Locating the thickness of a film with (10-10) faces that gives AlAs (wurtzite) a chosen mean nearest-neighbour distance

The aim is to find the thickness of a film with (10-10) faces at which the mean nearest-neighbour distance of AlAs (wurtzite) reaches 2.3889 Å, to within 0.0020 Å. Calculations with LDA in GPAW 26.7.0 are used for this. The available settings are limited to 3.4, 6.9, 10.3 and 13.8 Å.

A first run at 10.3 Å yields 2.4035 Å. The value is too high. With only one run the direction is unknown, so a second run follows at 3.4 Å, giving 2.3806 Å. Since the results at 3.4 Å and 10.3 Å bracket the target, 6.9 Å is tried next and gives 2.3893 Å. The result is close enough to the target, and no further runs are needed.

Table of runs, in order of execution:

\begin{tabular}{lr}
\hline
thickness (Å) & mean nearest-neighbour distance (Å) \\
\hline
10.3 & 2.4035 \\
3.4 & 2.3806 \\
6.9 & 2.3893 \\
\hline
\end{tabular}